## Screening films that contain indium for a target ionisation energy

The aim is to find, among 14 films that contain indium, one with an ionisation energy of 6.184 eV, to within 0.050 eV. The ionisation energy is calculated with PBE+D3(BJ) in CP2K, one candidate at a time. The geometries used were relaxed with PBEsol in advance. The table sets out the band gap of every candidate, as known from earlier calculations.

```
candidate          crystal structure    film  band gap (eV)
In2PN(11-20)                    P3m1   5.7 Å          0.617
AlGa3In2N6(10-10)               P31m   4.9 Å          0.755
In2SbAs(11-20)                   R3m  11.2 Å          0.598
Ga2InAs2P(11-20)                P3m1   6.1 Å          0.394
Al2GaInO6(10-10)               P-3m1   8.2 Å          1.710
Al2GaInN4(010)                    Cm   6.4 Å          1.671
Al4InP5(11-20)                   R3m   7.8 Å          1.406
In2S3(0001)                     R-3c   8.8 Å          1.832
InTe(010)                       C2/m   4.5 Å          0.784
In5Sb2As3(11-20)                 R3m   4.4 Å          1.343
GaIn2As3(11-20)                 P3m1   6.3 Å          0.374
InGaZnO4(11-20)                  R3m   8.3 Å          1.413
InCuSe2(11-20)                  P3m1   6.1 Å          0.575
Ga2InN3(100)                  Cmc2_1   9.9 Å          1.275
```

For films that contain indium, earlier data link a larger band gap to a higher ionisation energy in most cases, and this steers the selection.

The first candidate is Al2GaInN4(010), with an ionisation energy of 5.639 eV. That is too low. The next candidate has a larger band gap: In2S3(0001) (1.832 eV), which gives 6.949 eV. A linear estimate from the last two results places the target near a band gap of 1.738 eV. The closest remaining candidate is Al2GaInO6(10-10), at 1.710 eV, which gives 6.158 eV. The search ends with this crystal, which meets the target after three runs.